The mean nearest-neighbour distance of La2AlGaNi8 (P-6m2) should reach 2.4646 Å within 0.0020 Å. The shear strain between [1-100] and [0001] is varied to find the point. Method: PBEsol, program: the unnamed code. The choice is limited to 0, +2.25, +4.5 and +6.75 %. Runs at other settings are not possible.

The first run is at 0 %. It gives 2.4976 Å. Run one was at an extreme setting. The value was above the target. Only one direction is left to search. +4.5 % was tried next. Result: 2.4656 Å. The value is within the tolerance. The target was 2.4646 Å. Runs made: two runs.